The search covers 13 crystals of space group P3m1 that contain sulfur. The target is a minimum direct gap of 0.4 eV with a tolerance of 0.1 eV, and each candidate is calculated singly with WC in GPAW. The geometries used here come from an earlier relaxation with r2SCAN.

For each candidate the mean atomic mass is known in advance, as listed below.

```
candidate   mean atomic mass (u)
Mg6TeSe3S2                    48
Mg2TeS                        52
AgGaS2                        60
ScCuS2                        43
Zn2TeS                        73
Cd3HgSe2S2                    95
Zn6TeSe3S2                    68
ZnHgSeS                       94
Zn2HgS3                       71
Zn2SeS                        60
MgBeHgS3                      55
MgZnSeS                       50
Mg3CdTeS3                     51
```

Earlier work on crystals of space group P3m1 that contain sulfur links the mean atomic mass to the minimum direct gap inversely. Where the mean atomic mass is higher, the minimum direct gap mostly falls. This guides the selection.

1. First, Zn2SeS is examined. Its minimum direct gap is 1.3 eV.
2. Too high a value calls for a higher mean atomic mass. The candidate ZnHgSeS, with 94 u, is calculated next and gives 0.2 eV.
3. The target lies above this value. The next crystal should have a lower mean atomic mass, and Zn2TeS, at 73 u, is chosen. Its result is 0.3 eV.

With 0.3 eV, Zn2TeS meets the target. The search ended after three runs.